**Searching crystals of space group P4/mmm for a given volume per atom**

Among 10 crystals of space group P4/mmm, one is sought whose volume per atom is 45.7 Å³, within 0.5 Å³. Each candidate is calculated in turn, using PBE in CP2K.

For each candidate, the known mean atomic mass is listed below.

| candidate | mean atomic mass (u) |
|---|---|
| ScNbPb2O6 | 65 |
| SrZrSO2 | 49 |
| ScGaN2 | 36 |
| AlW | 105 |
| Ba2HfTaO6 | 73 |
| Ge2TeS | 76 |
| Ba2SbI | 131 |
| ZrHfS4 | 66 |
| MoSiGe | 66 |
| AlGaCo2 | 54 |

Earlier work on crystals of space group P4/mmm gives a rule. A higher mean atomic mass mostly means a larger volume per atom. The search follows this rule.

1. The search starts with AlW. It gives 15.4 Å³.
2. This is too low. So the next candidate should have a higher mean atomic mass. It is Ba2SbI, with a mean atomic mass of 131 u. It gives 46.0 Å³.

So this crystal meets the target of 45.7 Å³. The search stops.